Among 11 crystals of space group P-62m, one with a maximum zone-centre phonon frequency without LO shift of 2311.99 cm⁻¹, within 80.00 cm⁻¹, is sought. Candidates are calculated one at a time with PBE in the unnamed code.

For each candidate, the mean nearest-neighbour distance from earlier calculations is as follows.

```
candidate,mean nearest-neighbour distance (Å)
LiMgP,2.563
Ba2H3Se6N,1.930
CaLiAs,2.839
Ba2H3S6N,1.789
Mg3ZnIn2,3.020
TaNb5N6,2.230
ZrTa2N3,2.156
Rb5AgSe3,3.101
Rb5CuSe3,3.003
Rb5AuSe3,3.089
TiCoSi,2.415
```

In earlier results for crystals of space group P-62m, the maximum zone-centre phonon frequency without LO shift is mostly lower where the mean nearest-neighbour distance is larger. Candidates are chosen accordingly. The search starts with Rb5CuSe3, whose maximum zone-centre phonon frequency without LO shift comes out as 166.45 cm⁻¹. To bring the value up, Ba2H3Se6N with a smaller mean nearest-neighbour distance (1.930 Å) is calculated next: 2258.59 cm⁻¹. The value falls inside the tolerance, so the search stops with this crystal.